Here I determine, with PBEsol calculations in VASP 6.6.1, the biaxial strain in the (11-20) plane at which ZrMoN2 (P-3m1) has a volume per atom of 10.7 Å³ within 0.1 Å³. I can give results for -1.5, 0, +1.5 and +3 % only, since these are the settings at which runs are possible.

I start at 0 %, which gives 10.9 Å³. Because stretching a crystal usually gives it more volume and the current value is too high, the next setting to try is −1.5 %. It gives 10.7 Å³. With this, the search is done. The result is within the tolerance, and it took two runs.